## Which of the crystals that contain nitrogen has the wanted band gap

The question was which of these 13 crystals that contain nitrogen has a band gap of 2.769 eV, give or take 0.100 eV. I ran the candidates one by one with PBE0@PBE in GPAW 26.7.0. The structures were relaxed with PBE before these calculations. Here are the candidates with their known mean atomic masses:

| candidate | mean atomic mass (u) |
|---|---|
| Y4N3F3 (P2/m) | 45 |
| AlIn3N4 (Pm) | 53 |
| ZrSi2N4 (Pm) | 29 |
| Ta3N5 (Cmcm) | 77 |
| Hf3Ge3N8 (R3) | 62 |
| Al2GaBN4 (I-42m) | 24 |
| RbAuC2N2 (R-3) | 56 |
| InAlN2 (Cm) | 42 |
| GaAlN2 (R3m) | 31 |
| Al2GaInN4 (P-4m2) | 37 |
| AlB2N3 (I-4m2) | 15 |
| NbN (I4_1md) | 53 |
| Al3Ga4InN8 (R-3m) | 37 |

The choice follows a trend seen for crystals that contain nitrogen: where the mean atomic mass is higher, the band gap is mostly smaller. I started with GaAlN2, which gave 4.432 eV. Too high. Next was AlIn3N4, with a higher mean atomic mass of 53 u. The result was 1.850 eV. Drawing a straight line through the last two points gives a mean atomic mass of roughly 45 u. Y4N3F3, at 45 u, is the nearest one left. It gave 2.725 eV. This one fits, so I stopped here.